Calculations with PBE in VASP are used to find out which strain along [001] under uniaxial stress brings the minimum direct gap of Sb2AsPO10 (C2) to 2.26 eV, to within 0.01 eV. Calculations can only be carried out at the following settings: -2.25, -1.5, -0.75 and 0 %.

The search starts at 0 %, where the result is 2.13 eV.

Since the first result was too low and it came from the setting at the very end of the range, the search had to move in the only direction left. This led to −1.5 %, which gave 2.26 eV. The result is within the tolerance, so the search is complete after two runs.